### Choosing the biaxial strain in the (0001) plane for a desired Fermi velocity in TaVSiC (R3m)

This section determines the biaxial strain in the (0001) plane for which TaVSiC (R3m) attains a Fermi velocity of 3.580 ×10⁵ m/s, to within 0.004 ×10⁵ m/s, using PBE calculations in VASP 6.6.1. For this question, the available settings are 0, +0.75, +1.5 and +2.25 %. Runs at any setting in between cannot be made.

The initial run is made at 0 % and gives 3.468 ×10⁵ m/s.

The search began at one of the two extreme settings, and the value obtained there was too low. This leaves only the settings on a single side as options, and +1.5 % was run next. It gave 3.578 ×10⁵ m/s. This result lies close enough to the target, so no further runs are needed.